Which of these 9 crystals that contain cadmium has a band gap of 2.230 eV, within 0.070 eV? The band gap is calculated with r2SCAN+rVV10 in VASP 6.6.1, one candidate at a time. The crystal structures were relaxed with PBEsol before these calculations.

The mean atomic mass of each candidate is already known and listed below.

| candidate | mean atomic mass (u) |
|---|---|
| MgCdGeSnO6 (R3) | 42 |
| ZnCdTe2 (P3m1) | 108 |
| K2CdHgCl6 (P4/mmm) | 60 |
| Ba2CdAs2 (Cmc2_1) | 107 |
| Be3CdO4 (Pm) | 25 |
| ZnIn4CdO8 (F-43m) | 55 |
| MgCdSn2O6 (R3) | 47 |
| MgSc4CdO8 (F-43m) | 32 |
| MgCd2S3 (I-4m2) | 58 |

The choice here is guided by earlier results for crystals that contain cadmium, where a higher mean atomic mass has mostly come with a smaller band gap.

The search starts with K2CdHgCl6, which gives 0.495 eV. To bring the value up, a crystal with a lower mean atomic mass is needed. Be3CdO4, with a mean atomic mass of 25 u, gives 2.222 eV. So this is the crystal in question, and the search stops after two runs.